The target is a density of states near the Fermi level of 1.26 states/eV per atom, within 0.03 states/eV per atom. There are 12 crystals that contain iron to choose from. Each is calculated in turn with AM05 in SIESTA. These calculations start from structures relaxed with a different method, PBE. For each candidate, the known mean atomic mass is shown in the table.

```
candidate           structure  mean atomic mass (u)
FePtSb                  P-62m                 124.2
BaFe2PbO6              P4/mmm                  55.2
ScFeTe3      cubic perovskite                  96.7
FePd                   P4/mmm                  81.1
FeCoNi2                 I-4m2                  58.0
Mn3FeP4                    Pm                  43.1
Mn2Fe2Ni3Pd              Pmmm                  63.0
FeNi2                  I4/mmm                  57.7
Fe5Ni4Pt                 Pmmm                  70.9
MnFeNi5Pd                Amm2                  63.8
LuFeTe3      cubic perovskite                 122.7
YFeTe3       cubic perovskite                 105.5
```

We choose candidates using a trend in earlier results for crystals that contain iron. In these, the density of states near the Fermi level is mostly higher when the mean atomic mass is higher.

1. We start with BaFe2PbO6, which gives 0.23 states/eV per atom.
2. This is too low, so the next candidate has a higher mean atomic mass: FePtSb, with 124.2 u. It gives 1.32 states/eV per atom.
3. Joining the last two results by a straight line points to a mean atomic mass near 120.4 u. LuFeTe3 is nearest among those left, with 122.7 u, and gives 1.28 states/eV per atom.

The result is close enough to the target of 1.26 states/eV per atom. This crystal is the answer, found after three runs.